At which biaxial strain in the (001) plane does the density of NiCu6Pt (P4/mmm) reach 10.66 g/cm³, within 0.01 g/cm³? We answer this with PET-OMat-S calculations in UPET 0.3.1. Our calculations admit no settings other than 0, +1.5, +3 and +4.5 %.

The first run, at 0 %, gives 10.82 g/cm³.

So far the value is too high. Given that stretching a crystal usually lowers its density, the search turns to +1.5 %, where the calculation yields 10.75 g/cm³.

A linear estimate from the last two runs places the target near +3.4 %. We run at +3 %, the closest available setting, and obtain 10.70 g/cm³.

From a linear estimate through the last two points, the target lies at about +4.2 %. At +4.5 %, the closest available setting, the calculation gives 10.66 g/cm³.

At +4.5 % the result, 10.66 g/cm³, matches 10.66 g/cm³ within the tolerance. This ends the search.

All runs from the preceding discussion appear in the table below in the order of their execution.

| strain (%) | density (g/cm³) |
|---|---|
| 0 | 10.82 |
| 1.5 | 10.75 |
| 3 | 10.70 |
| 4.5 | 10.66 |